**Screening crystals that contain calcium by band gap**

We search 13 crystals that contain calcium for a band gap of 4.35 eV, within 0.20 eV. Each candidate is calculated in turn with B3LYP in VASP. All structures had first been relaxed using r2SCAN. Known values of the mean atomic mass for all candidates:

| candidate | mean atomic mass (u) |
|---|---|
| CaZnC2O6 (R-3) | 22.5 |
| CaTiMoO6 (P312) | 31.1 |
| Ca2ScNbO6 (P4/mmm) | 31.4 |
| CaMgC2O6 (R-3) | 18.4 |
| CaHgC2O6 (R-3) | 36.1 |
| CaTiSO2 (P4/mmm) | 30.4 |
| Ca2TiSnO6 (P4/mmm) | 34.3 |
| BaCaTi2O6 (P4/mmm) | 36.9 |
| CaMnC2O6 (R-3) | 21.5 |
| CaCdPF (P4/nmm) | 50.6 |
| Ca4Te3Se (P-4m2) | 77.8 |
| Ca3SeS2 (P-3m1) | 43.9 |
| SrCaTe2 (R-3m) | 95.7 |

Earlier data on crystals that contain calcium show a trend. A higher mean atomic mass mostly comes with a smaller band gap.

SrCaTe2 is calculated first. The band gap is 2.88 eV.

Too low. Next is Ca4Te3Se, whose mean atomic mass is lower at 77.8 u. The result is 3.79 eV.

The value is below the target, so we pick a lower mean atomic mass. Ca3SeS2 has 43.9 u and gives 3.60 eV.

Contrary to the rule of thumb, the result for Ca3SeS2 moved away from the target. The mean atomic mass is not the only factor here. We go on. To bring the value up, a crystal with a lower mean atomic mass is chosen. This is CaTiMoO6 (31.1 u), which gives 4.32 eV.

This meets the target of 4.35 eV. The search ends here.